Which of 11 crystals that contain silicon has a density of 3.76 g/cm³, within 0.30 g/cm³? We calculate the density with PBE+D3(BJ) in VASP 6.6.1, one candidate at a time.

The table below lists the mean atomic mass of each candidate, which is already known.

| candidate | mean atomic mass (u) |
|---|---|
| SrSi (Cmcm) | 58 |
| TaSi2 (P6_222) | 79 |
| KYSi4 (P4/mmm) | 40 |
| SiO2 (R32) | 20 |
| WSi2 (I4/mmm) | 80 |
| SiGe (R-3m) | 50 |
| SrAlSi (P-6m2) | 48 |
| SiO2 (Fddd) | 20 |
| SiO2 (P4_12_12) | 20 |
| HfSiO4 (I4_1/amd) | 45 |
| BaSi2 (CdI2 type) | 64 |

Earlier results for crystals that contain silicon show that those with a higher mean atomic mass mostly have a higher density as well. We use this to guide the choice among the candidates.

The first candidate is KYSi4, and its density comes out at 2.90 g/cm³.

Too low. The next candidate should have a higher mean atomic mass, so we pick SrAlSi, with 48 u, and get 3.29 g/cm³.

A linear estimate from the last two results suggests a mean atomic mass of roughly 58 u. SrSi, with 58 u, is the nearest candidate left, and its result is 3.60 g/cm³.

This crystal matches the target of 3.76 g/cm³, so the search ends after three runs.